This page records a search for the strain along [010] under uniaxial stress at which the volume per atom of WMoTe4 (C2/m) comes to 25.637 Å³, with a tolerance of 0.020 Å³. All runs use rev-vdW-DF2 in VASP 6.6.1. Only the settings -0.75, 0, +0.75 and +1.5 % are available for runs.

The search begins with a run at 0 %, giving 25.412 Å³. So far the result is too low, and we know that stretching a crystal usually gives it more volume. That points to +1.5 % as the next setting. It gives 25.625 Å³. That is close enough to the target of 25.637 Å³, and the search stops after two runs.